Calculations with PBE in VASP are used to find out at which biaxial strain in the (001) plane the band gap of MgTe3 (P-42_1m) equals 0.339 eV, to within 0.006 eV. The crystal structures used here were relaxed beforehand with PBEsol. No run can be made at settings other than -3, -2, -1 and 0 %.

The first run, at 0 %, gives 0.470 eV.

Because the first run was made at an extreme setting and came out too high, every remaining choice lies on one side of it. The workflow therefore moves to -1 %, and this run returns 0.449 eV.

This is closer, but the target has not yet been reached. The next run continues in the same direction, at -3 %, and gives 0.342 eV.

That is close enough to the target of 0.339 eV, and the search stops after three runs.